Screening of crystals of two elements for a given effective hole mass

From a set of 10 crystals of two elements, a crystal with an effective hole mass of 0.587 mₑ, within 0.020 mₑ, is to be found. For this, GLLB-SC calculations in GPAW are carried out on one candidate after another. The underlying structures are those obtained from an earlier relaxation with r2SCAN. The following table gives, for each candidate, the minimum direct gap taken from earlier calculations.

```json
[
  {"candidate": "AuBr", "structure": "I4_1/amd", "minimum direct gap (eV)": 3.439},
  {"candidate": "AuF", "structure": "I4_1/amd", "minimum direct gap (eV)": 1.236},
  {"candidate": "SiC", "structure": "zinc blende", "minimum direct gap (eV)": 5.610},
  {"candidate": "Si9C", "structure": "I-4", "minimum direct gap (eV)": 1.691},
  {"candidate": "Sb2O3", "structure": "Fdd2", "minimum direct gap (eV)": 5.127},
  {"candidate": "GeTe", "structure": "R3m", "minimum direct gap (eV)": 1.138},
  {"candidate": "AuCl", "structure": "I4_1/amd", "minimum direct gap (eV)": 3.154},
  {"candidate": "ZnTe", "structure": "P3m1", "minimum direct gap (eV)": 1.961},
  {"candidate": "Mg2Ge", "structure": "antifluorite", "minimum direct gap (eV)": 1.685},
  {"candidate": "PbTe", "structure": "rock salt", "minimum direct gap (eV)": 1.513}
]
```

In earlier results for crystals of two elements, the effective hole masses and minimum direct gaps mostly rise together: a larger minimum direct gap goes with a larger effective hole mass. The search draws on this.

1. The search starts with Mg2Ge, for which the calculation gives 0.209 mₑ.
2. Because the result lies below the target, the choice falls on a crystal with a larger minimum direct gap, namely AuBr (3.439 eV). The calculated value is 0.650 mₑ.
3. A straight line through the last two results puts the target at a minimum direct gap of about 3.188 eV. Of the remaining candidates, AuCl comes closest (3.154 eV), and it gives 0.593 mₑ.

This crystal is therefore the one sought, and the search ends here.